## Tuning the electron affinity of Sn2SeS3 (single layer) by biaxial strain in its plane

This search concerned the biaxial strain in its plane needed for Sn2SeS3 (single layer) to reach an electron affinity of 5.36 eV, within 0.01 eV. The electron affinity was calculated with r2SCAN, using VASP. The structures used here had previously been relaxed with PBE. Runs could be performed only at 0, +0.75, +1.5 and +3 %.

The first run, at 0 %, gave 5.32 eV.

At the outermost setting the value was too low. This left the settings on one side only, and of these +1.5 % was taken next. It gave 5.39 eV.

Drawing a straight line through the last two results placed the target near +0.86 %. The closest setting available was +0.75 %, and it gave 5.36 eV.

The result lay within the tolerance of the target, so the search for 5.36 eV was complete after three runs.